# How strain along [001] under uniaxial stress controls the band gap of SiGeO4 (P2_1/c)

Goal of this search: a band gap of 4.746 eV for SiGeO4 (P2_1/c), with a tolerance of 0.007 eV. The setting varied is strain along [001] under uniaxial stress. Calculations use GLLB-SC in GPAW. The structures were relaxed beforehand with PBE, a different method. We may pick from -1, 0, +1 and +2 %. No other setting can be run.

The first run, at 0 %, gives 4.828 eV. That is too high. One run does not show which way to go. So a second run follows at +1 %. It gives 4.782 eV. By a straight line through the last two points, the target lies at about +1.8 %. The run at +2 %, the nearest setting, gives 4.743 eV. The result matches 4.746 eV within the tolerance. We stop here.